# Matching a set minimum direct gap among crystals that contain potassium

Among 12 crystals that contain potassium, one with a minimum direct gap of 2.591 eV, within 0.200 eV, is sought. Each candidate gets its own HSE06@PBE calculation in GPAW. The crystal structures had been relaxed with PBE before these calculations. Known mean atomic mass of each candidate:

\begin{tabular}{lrr}
\hline
candidate & structure & mean atomic mass (u) \\
\hline
KSbP2O8 & R-3 & 29 \\
RbKAu6S4 & Cm & 120 \\
KS & P-62m & 36 \\
KSb & P2\_1/c & 80 \\
KLiTaNbO6 & C2 & 42 \\
K2GeAs2 & Ibam & 60 \\
K3SbTe4 & R3c & 94 \\
KGe2BiP4 & I-4 & 65 \\
K4LiAlF8 & C2/m & 24 \\
KLaHf2O6 & Fm-3m & 63 \\
K2PtF6 & P-3m1 & 43 \\
KNaTe2H2 & Pm & 53 \\
\hline
\end{tabular}

For crystals that contain potassium, earlier calculations found a smaller minimum direct gap mostly where the mean atomic mass is higher. The next candidate is picked on that basis.

The search begins with KLiTaNbO6, whose minimum direct gap is 5.800 eV. That is too high, so the next candidate should have a higher mean atomic mass: K3SbTe4, with 94 u, which gives 1.052 eV. A linear estimate from the last two results points to a mean atomic mass near 77 u. The closest remaining candidate is KSb, at 80 u, which gives 1.058 eV. That is below the target, so the next candidate should have a lower mean atomic mass: K2GeAs2, whose mean atomic mass is 60 u. It gives 1.579 eV. Since the value is too low, K2PtF6 is tried next for its lower mean atomic mass of 43 u. It gives 4.681 eV. Linear estimate from the last two results: a mean atomic mass of about 54 u. Next is KNaTe2H2 (53 u), the closest left, with 2.907 eV. Target 2.591 eV not reached. The rule behind the search and the results to date point to a mean atomic mass between 53 u and 60 u. No untried candidate lies there. The closest result came from KNaTe2H2, with 2.907 eV.